**Finding the thickness of a film with (001) faces at which RbF (rock salt) reaches a set minimum direct gap**

Using LDA in Quantum ESPRESSO, runs at several settings of thickness of a film with (001) faces are made until the minimum direct gap of RbF (rock salt) lies within 0.008 eV of 5.080 eV. Runs can be done only at 5.5, 8.2, 10.9 and 13.7 Å.

At 8.2 Å, the first run gives 5.201 eV. That is too high, and one run alone does not show which way to go, so a second run is made at 10.9 Å. It gives 5.215 eV. The last step went the wrong way, so the next run is at 5.5 Å, on the other side. It gives 5.077 eV. This is within the tolerance, so the search ends here.